The search looks among 14 crystals that contain chlorine for one with an effective hole mass of 0.899 mₑ, within 0.040 mₑ. Each candidate is calculated in turn with PBEsol in GPAW 26.7.0. The following table shows the minimum direct gap for each candidate, taken from earlier calculations.

```
candidate     structure  minimum direct gap (eV)
CsKScAgCl6       P4/nmm                     3.09
BaCl2          fluorite                     5.49
Sr2H2BrCl          P4mm                     3.68
Cu4BrCl3           P3m1                     0.50
Cs2Sn2Br3Cl3       P4mm                     0.70
RbInBrCl           P4mm                     2.73
Cs2SnPbBr5Cl       Amm2                     0.75
Rb2AgBiCl6        Fm-3m                     2.63
Mg3H2Cl4         I4/mmm                     3.75
Cs2HfI3Cl3          R3m                     2.46
CaSnPbCl6          P312                     2.78
TiZnCl6             R-3                     1.95
Cu4ICl3           P-43m                     0.57
Rb2CdCl4         I4/mmm                     3.65
```

Among crystals that contain chlorine, a larger minimum direct gap mostly goes with a larger effective hole mass, according to earlier results. The search made use of this.

CaSnPbCl6 is calculated first. Its effective hole mass comes out as 0.847 mₑ.

This is too low. A crystal with a larger minimum direct gap is next. This is CsKScAgCl6, with a minimum direct gap of 3.09 eV. It gives 0.838 mₑ.

The result for CsKScAgCl6 moved away from the target. This goes against the rule of thumb. The minimum direct gap is not all that counts. The search continues. Since the value is too low, a candidate with a larger minimum direct gap is chosen. Sr2H2BrCl (3.68 eV) gives 0.793 mₑ.

The value for Sr2H2BrCl moved away from the target, against expectation. The minimum direct gap is therefore not the whole story. The search goes on. Since the value falls short of the target, the next candidate should have a larger minimum direct gap. This is Mg3H2Cl4, at 3.75 eV, which yields 0.871 mₑ.

This is the crystal that was looked for. No further crystals were checked.